# Searching among crystals of space group P3m1 for a target transverse speed of sound

The search covers 11 crystals of space group P3m1, of which one with a transverse speed of sound of 1.29 km/s, to within 0.07 km/s, is required. Each candidate is calculated individually with MACE-MPA-0 in MACE.

Known values of the mean atomic mass for all candidates are collected in the table below.

<table>
<tr><th>candidate</th><th>mean atomic mass (u)</th></tr>
<tr><td>AlGaBP3</td><td>33.4</td></tr>
<tr><td>MgZnSe2</td><td>61.9</td></tr>
<tr><td>In6As5N</td><td>89.8</td></tr>
<tr><td>GaInP2</td><td>61.6</td></tr>
<tr><td>AlGa2SbN2</td><td>52.7</td></tr>
<tr><td>Si11Sn</td><td>35.6</td></tr>
<tr><td>MgZn4CdO6</td><td>41.2</td></tr>
<tr><td>Al2Ni2Cu</td><td>47.0</td></tr>
<tr><td>Zn2HgO3</td><td>63.2</td></tr>
<tr><td>GaInBi2</td><td>150.6</td></tr>
<tr><td>TaNbMo</td><td>123.3</td></tr>
</table>

The choice is guided by a trend in earlier results for crystals of space group P3m1: those with a higher mean atomic mass mostly show a lower transverse speed of sound.

1. The first calculation, for Zn2HgO3, gives a transverse speed of sound of 1.86 km/s.
2. This result is too high, so a crystal with a higher mean atomic mass is taken next: TaNbMo, with a mean atomic mass of 123.3 u. It gives 2.16 km/s.
3. With TaNbMo, the result moves away from the target, in contrast to what the rule of thumb suggests. Since the mean atomic mass is clearly not decisive by itself, the search is continued. To lower the result, the search moves to a higher mean atomic mass, selecting GaInBi2 (150.6 u). The value obtained is 1.29 km/s.

This identifies the crystal sought, and the search concludes after three runs.